The question was at which biaxial strain in the (001) plane the minimum direct gap of SrTiO3 (cubic perovskite) reaches 3.46 eV, to within 0.01 eV. I've tried to answer it with G0W0@PBE calculations in ABINIT. The structures had already been relaxed with PBE before any of these calculations. We can run at -1, 0, +1 and +2 %, but not at anything in between or beyond those.

At 0 %, the starting point, the result was 3.58 eV. That is above the target. To see which way the value moves, a second run was needed, and at +1 % it gave 3.51 eV. Going by a straight line through the two most recent runs, the target should lie near +1.7 %. I used the nearest available setting, +2 %, which gave 3.46 eV. So +2 % does the job, giving 3.46 eV against the target of 3.46 eV, and it took three runs.